This page tracks a search for the share of Mo replaced by Cr that brings the formation energy of WMoN2 (R3) to -0.3959 eV/atom within 0.0030 eV/atom, with each run done in UPET 0.3.1 at the PET-OMat-S level. The settings open to us are 0, 33.3, 66.7 and 100 %, and no runs are possible in between.

The first run, at 66.7 %, gives -0.4019 eV/atom. Since the value is too low and one point alone gives no direction, we try 100 % next, which yields -0.4185 eV/atom. The last step went the wrong way, so the next run is on the other side, at 33.3 %. It gives -0.3892 eV/atom. We have to stop here without a match. The settings 33.3 % and 66.7 % sit next to each other, and their results bracket the target of -0.3959 eV/atom, but both miss it by more than the tolerance allows. The better one is 66.7 %, at -0.4019 eV/atom, and a straight line between them crosses the target near 51 %.

The table below lists every run described above, in the order they were carried out.

| share replaced (%) | formation energy (eV/atom) |
|---|---|
| 66.7 | -0.4019 |
| 100 | -0.4185 |
| 33.3 | -0.3892 |